A target minimum direct gap among crystals that contain tin

Calculations with LDA in SIESTA are used to find which of 10 crystals that contain tin has a minimum direct gap of 1.329 eV, within 0.080 eV. They are made for one candidate at a time. The structures used here are not relaxed with the present method but had been relaxed earlier with PBE. What we know in advance is the mean atomic mass of each candidate, shown in the table below.

| candidate | structure | mean atomic mass (u) |
|---|---|---|
| Ca2TiSnO6 | P4/mmm | 34 |
| HgSnPb4Te6 | P-3m1 | 159 |
| Rb2SnF6 | P-3m1 | 45 |
| SrSnS3 | Pnma | 61 |
| SrSn2PbO6 | P4mm | 63 |
| SrCaTiSnO6 | I-4 | 39 |
| WSnO5 | I4mm | 55 |
| Ba2CaSn3O9 | P4/mmm | 54 |
| TaSn2BiO6 | Fm-3m | 72 |
| ZnCdSn2O4 | Imm2 | 60 |

Among crystals that contain tin, a higher mean atomic mass has mostly gone together with a smaller minimum direct gap in earlier results, and the search makes use of this. For Ca2TiSnO6, the first candidate, the calculation gives a minimum direct gap of 2.381 eV. To bring the value down, we move to a higher mean atomic mass and take SrSn2PbO6, at 63 u. The calculation gives 1.276 eV. The result meets the target of 1.329 eV within the tolerance, and this crystal is the one sought.